We want to find the strain along [100] under uniaxial stress at which ZrTiPb2 (Pmma) has a mean nearest-neighbour distance of 2.924 Å, to within 0.002 Å. The calculations use LDA in Quantum ESPRESSO. Only the settings 0, +1, +2 and +3 % can actually be computed here.

A first run at 0 % comes out at 2.914 Å. We are too low at the moment. Recall that stretching a crystal usually moves its atoms apart. Following that, we try +2 % next, which gives 2.929 Å.

From a linear estimate, the target should lie near +1.3 %. The closest setting available is +1 %, giving 2.921 Å. The target of 2.924 Å lies between the results for +1 % and +2 %, but neither is within the tolerance. The closest is +1 %, with 2.921 Å. A straight line between the two results would reach the target at about +1.4 %.